The task is to identify, among 12 crystals of space group C2, a crystal whose maximum atomic spin moment equals 3.87 μB within 0.10 μB. Calculations are performed with PBEsol in VASP 6.6.1 for one candidate at a time. Values of the mean nearest-neighbour distance from earlier calculations are available for all candidates and are listed below.

| candidate | mean nearest-neighbour distance (Å) |
|---|---|
| MnCrP8 | 2.211 |
| MgCrSi | 2.495 |
| V2MnCuSe7 | 2.359 |
| CoNi3Pd2 | 2.516 |
| V2MnCuTe7 | 2.589 |
| Ta2FeCuO7 | 1.890 |
| ZrTiFe2Pb2Bi2O12 | 1.992 |
| MgZnCo2F10 | 1.902 |
| RbLiMn3O6 | 1.989 |
| Li7Mn4IrO12 | 1.959 |
| VSn3Se2S6 | 2.473 |
| V2MnCuS7 | 2.224 |

For crystals of space group C2, earlier results indicate that a larger mean nearest-neighbour distance mostly comes with a smaller maximum atomic spin moment, so the next candidate is picked accordingly.

1. The calculation for RbLiMn3O6, the first candidate, yields 3.55 μB.
2. This is too low, so the next candidate should have a smaller mean nearest-neighbour distance. We choose MgZnCo2F10, whose mean nearest-neighbour distance is 1.902 Å, and obtain 3.10 μB.
3. Contrary to the guiding rule, MgZnCo2F10 moved the result away from the target, indicating that more than the mean nearest-neighbour distance is involved. We continue with the remaining candidates. Because the last result is too low, we move to Ta2FeCuO7, whose mean nearest-neighbour distance of 1.890 Å is smaller. The calculation yields 3.83 μB.

This crystal thus meets the target within the tolerance, which concludes the search after three runs.